Setting biaxial strain in the (0001) plane so that MnSnO3 (R-3) has the wanted mean nearest-neighbour distance

At which biaxial strain in the (0001) plane does the mean nearest-neighbour distance of MnSnO3 (R-3) reach 2.0773 Å, within 0.0010 Å? We answer this with SevenNet-l3i5 calculations in SevenNet. Only the settings -2.25, -1.5, -0.75 and 0 % are available, so the search is limited to these values.

Run one is at -2.25 %. It gives 2.0706 Å.

The current value is too low. From physics, stretching a crystal usually moves its atoms apart. That points us to -1.5 %, and the run gives 2.0770 Å.

The result matches the target within the tolerance, so we stop here.